To find which of 11 crystals of space group Cmmm reaches a Fermi velocity of 4.84 ×10⁵ m/s within 0.10 ×10⁵ m/s, candidates are calculated in turn with SCAN in VASP. The crystal structures used here had been relaxed beforehand with PBEsol. For all candidates, the mean atomic mass is known in advance, as shown below.

\begin{tabular}{lr}
\hline
candidate & mean atomic mass (u) \\
\hline
NbRu & 97 \\
Ti2GeO & 46 \\
TaSi & 105 \\
TiTa & 114 \\
VW3 & 151 \\
TiCo2Mo & 65 \\
NbCo2Mo & 77 \\
Co2WMo & 99 \\
V2GeO & 48 \\
VRe3 & 152 \\
TiTaGe2 & 94 \\
\hline
\end{tabular}

Previous work on crystals of space group Cmmm indicates that a higher mean atomic mass usually accompanies a higher Fermi velocity. This relation helps decide which candidate to try next.

The first candidate is V2GeO, and its Fermi velocity comes out as 3.38 ×10⁵ m/s. To raise the value toward the target, we move to a higher mean atomic mass with NbCo2Mo, whose mean atomic mass is 77 u. Its result is 4.50 ×10⁵ m/s. A straight line through the last two results puts the target at a mean atomic mass of about 86 u. Of the crystals left, TiTaGe2 comes nearest (94 u), and it gives 4.84 ×10⁵ m/s. This crystal meets the requirement, and the search is complete after three runs.